## The volume per atom of CoNiB (Ima2) as a function of biaxial strain in the (001) plane

This section reports on a search for the biaxial strain in the (001) plane at which CoNiB (Ima2) attains a volume per atom of 8.68 Å³, with a tolerance of 0.01 Å³. All runs use MACE-MPA-0 in MACE. Only the settings -1.5, -1, -0.5 and 0 % are open to calculation in the present work.

The initial run was made at 0 % and produced 8.73 Å³.

It is established that stretching a crystal usually gives it more volume. Given that the value so far is too high, the next setting to examine is -1 %, and its result is 8.63 Å³.

On a straight-line estimate through the last two results, the target lies at about -0.50 %. The next run was therefore made at -0.5 %, the nearest possible setting, and gave 8.68 Å³.

This value agrees with the target of 8.68 Å³ within the tolerance, and the search ends here.

For reference, all runs reported so far are summarised in the table below, in order of execution.

```
strain (%)  volume per atom (Å³)
0                           8.73
-1                          8.63
-0.5                        8.68
```